The task is to find, among 10 crystals of space group C2/m, one whose formation energy is -3.1399 eV/atom, within 0.1000 eV/atom. I calculate candidates one by one with PBEsol in SIESTA 5.4.2. The mean nearest-neighbour distance of each candidate is known from earlier calculations and appears in the table below.

```
candidate   mean nearest-neighbour distance (Å)
Al2O3                                      1.80
MgGeO3                                     1.82
TaWC2                                      2.18
MnGa2FeF10                                 1.90
Ta2Nb2CrN5                                 2.10
W3Mo2                                      2.72
Zr3Nb2O10                                  2.16
Ti7NbN8                                    2.10
BaNi2As2                                   2.54
Co4Ni                                      2.44
```

The choice follows a trend from earlier results for crystals of space group C2/m: a larger mean nearest-neighbour distance mostly comes with a higher formation energy. First comes MnGa2FeF10. Its formation energy is -2.5112 eV/atom. That is too high, so I take a crystal with a smaller mean nearest-neighbour distance next: Al2O3, whose mean nearest-neighbour distance is 1.80 Å. It gives -3.0534 eV/atom. It falls within the tolerance, so this crystal is the one, found after two runs.